We look for the share of Si replaced by Ge that brings the formation energy of CoSi (P2_13) to -0.5500 eV/atom, to within 0.0200 eV/atom, with vdW-DF-cx calculations run in SIESTA. You can run the calculation at 0, 25, 50, 75 and 100 %, but at no other setting.

We start at 100 % and obtain -0.2105 eV/atom.
The first run used an end setting of the range and its result was too high, so only settings on one side remain. The next is 75 %, which gives -0.3090 eV/atom.
The linear estimate from the last two runs is about 14 %, so the next run is at 25 %, the closest available setting: -0.5411 eV/atom.
The result is close enough to -0.5500 eV/atom, and the search ends here.